### Which of the crystals of space group I4/mmm has the formation energy I want?

My aim was a crystal with a formation energy of -1.807 eV/atom, within 0.070 eV/atom, chosen from 10 crystals of space group I4/mmm. I calculated each candidate's formation energy in turn with PBEsol in VASP 6.6.1. The table below lists the mean nearest-neighbour distance for every candidate, taken from earlier calculations.

| candidate | mean nearest-neighbour distance (Å) |
|---|---|
| LaRu2Ge2 | 2.604 |
| RbCl3 | 2.979 |
| Mg4Bi2O | 2.412 |
| Ca2In2O5 | 2.205 |
| Li3SbO4 | 2.013 |
| Al4Co | 2.569 |
| ScAl8Co4 | 2.506 |
| Al3W | 2.696 |
| CdPb3Te4 | 3.112 |
| Ru6W | 2.659 |

For crystals of space group I4/mmm, earlier results show a clear tendency: a larger mean nearest-neighbour distance mostly comes with a higher formation energy. I let this guide the choice.

1. The search opens with Mg4Bi2O, whose formation energy turns out to be -0.908 eV/atom.
2. The value is too high, so the next candidate has a smaller mean nearest-neighbour distance: Li3SbO4, at 2.013 Å, giving -1.898 eV/atom.
3. Since the value is too low, I chose Ca2In2O5, with a mean nearest-neighbour distance of 2.205 Å, which is larger. The result is -1.780 eV/atom.

That meets the target of -1.807 eV/atom, so this crystal is the one.